PBE+U calculations in VASP, one candidate at a time, are used to find which of 10 crystals of space group R32 has a formation energy of −2.89 eV/atom to within 0.10 eV/atom.

Each candidate's volume per atom is already known from earlier calculations, as listed below.

\begin{tabular}{lr}
\hline
candidate & volume per atom (Å³) \\
\hline
ErFe3B4O12 & 10.18 \\
LuFe3B4O12 & 10.11 \\
GdGa9Co3 & 16.31 \\
Ca7VCo2O12 & 11.92 \\
Ba6Cr5O15 & 15.12 \\
EuAl9Ni3 & 16.61 \\
Ca7MnRh2O12 & 12.64 \\
LuCr3B4O12 & 9.97 \\
Sr6Co2Rh3O15 & 13.53 \\
GdCr3B4O12 & 10.18 \\
\hline
\end{tabular}

The choice of candidates follows a trend seen earlier for crystals of space group R32. Those with a larger volume per atom mostly have a higher formation energy.

1. Starting with Sr6Co2Rh3O15: −2.21 eV/atom.
2. To bring the value down, Ca7VCo2O12 is chosen for its smaller volume per atom (11.92 Å³). Result: −2.77 eV/atom.
3. Too high. ErFe3B4O12, whose volume per atom is 10.18 Å³, is smaller in volume per atom and gives −2.59 eV/atom.
4. ErFe3B4O12 went the wrong way despite its volume per atom, so the volume per atom alone does not decide. Continuing. To bring the value down, LuCr3B4O12 is chosen for its smaller volume per atom (9.97 Å³). Result: −2.84 eV/atom.

This crystal is the one that was looked for, and the search ends.